### Screening crystals of three elements for a target transverse speed of sound

To find which of 13 crystals of three elements reaches a transverse speed of sound of 3.3 km/s within 0.1 km/s, candidates are calculated in turn with MACE-MPA-0 in MACE 0.3.16.

Earlier calculations provide the mean nearest-neighbour distance for every candidate. These values are collected in the following table.

\begin{tabular}{lrr}
\hline
candidate & structure & mean nearest-neighbour distance (Å) \\
\hline
In3Ag3Sb2 & Pmm2 & 2.8385 \\
K6BrCl5 & P2/m & 3.2037 \\
CoNi3Pd2 & C2 & 2.5625 \\
Ti2Sn3O10 & Cmmm & 2.0017 \\
MgCdTe2 & I-42d & 2.8360 \\
WMoSi4 & P4/nmm & 2.6101 \\
YAsO3 & R3m & 1.9037 \\
Mg2Sc6O & Fm-3m & 2.4604 \\
Sc2AgAu & Heusler & 2.9646 \\
Lu2Ge2O7 & Fd-3m & 1.9805 \\
SiC3O8 & C2 & 1.3919 \\
ZrHf5C6 & C2/m & 2.3228 \\
Al3Ga4As7 & Cm & 2.4773 \\
\hline
\end{tabular}

Earlier results for crystals of three elements show that those with a larger mean nearest-neighbour distance mostly have a lower transverse speed of sound. This trend guides the choice of the next candidate.

The first candidate is CoNi3Pd2, and its transverse speed of sound comes out as 2.6 km/s. As the result falls short of the target, we turn to a crystal with a smaller mean nearest-neighbour distance, namely ZrHf5C6 (2.3228 Å), which yields 4.2 km/s. Joining the last two results with a straight line points to a mean nearest-neighbour distance of about 2.4576 Å. Among those still untried, Mg2Sc6O (2.4604 Å) is nearest, and its result is 3.3 km/s. Mg2Sc6O meets the target of 3.3 km/s with 3.3 km/s, after three runs.